The aim was to find the share of Te replaced by I at which HfTaTe4 (P2/m) attained a lattice parameter a of 6.5814 Å within 0.0040 Å. Calculations were performed with rev-vdW-DF2 in VASP 6.6.1. Only the settings 0, 6.25, 12.5 and 25 % were available for the calculations.

At 12.5 %, the initial run resulted in 6.6340 Å. As the value lay above the target and its dependence on the setting was not yet known, a second point at 6.25 % was calculated. It gave 6.5939 Å. Since the last change was in the correct direction but too small, we continued to 0 % and obtained 6.5830 Å. This met the target of 6.5814 Å within the tolerance, completing the search after three runs.